Using VASP and r2SCAN, a series of runs was performed on ZrO2 (P4_2/nmc) to locate the pressure at which its density equals 6.113 g/cm³ within 0.010 g/cm³. Calculations are available only at 0, 2.5, 5 and 7.5 GPa.

The value obtained at 0 GPa, the starting point, is 6.031 g/cm³.

So far the value is too low. It is known that pressure raises the density. The search therefore continues with 5 GPa, and the result is 6.187 g/cm³.

According to a straight line through the last two values, the target should be met at roughly 2.6 GPa. The run at 2.5 GPa, the nearest setting available, gives 6.110 g/cm³.

This meets the target: at 2.5 GPa the value is 6.110 g/cm³.